At which biaxial strain in the (10-10) plane does the volume per atom of AlCoNi (P3m1) reach 11.118 Å³, within 0.010 Å³? Calculations with PBEsol in VASP 6.6.1 answer this. Only the settings -2.25, -1.5, -0.75 and 0 % are available for the runs, so the answer has to be one of these.

A first run is made at 0 %, and it gives 11.404 Å³.

It is known that stretching a crystal usually gives it more volume. Since the value so far is too high, this points the search toward -0.75 %, and that setting gives 11.308 Å³.

From a straight line through the two latest points, the target should be near -2.23 %. At -2.25 %, the nearest possible setting, we get 11.118 Å³.

This meets the target of 11.118 Å³ within the tolerance, and the search ends.